### Adjustment of pressure toward a set lattice parameter a for CsCrP2Se7 (C2)

At which pressure does the lattice parameter a of CsCrP2Se7 (C2) come to 9.09 Å, within 0.01 Å? This was answered with PBE calculations in GPAW. Runs were possible only at 0, 0.5, 1, 1.5 and 2 GPa.

Run 1 was made at 0 GPa and gave 9.23 Å. It is known that pressure usually shortens the lattice parameters. Because the current value was too high, 1 GPa was chosen next. It gave 9.16 Å.

A straight line through the two latest runs gave about 2.00 GPa for the target, so the next run was at 2 GPa, the closest available. It gave 9.10 Å. This was within the tolerance, and the search for 9.09 Å ended after three runs.

The table below records every run from this study in the order it was carried out.

| pressure (GPa) | a (Å) |
|---|---|
| 0 | 9.23 |
| 1 | 9.16 |
| 2 | 9.10 |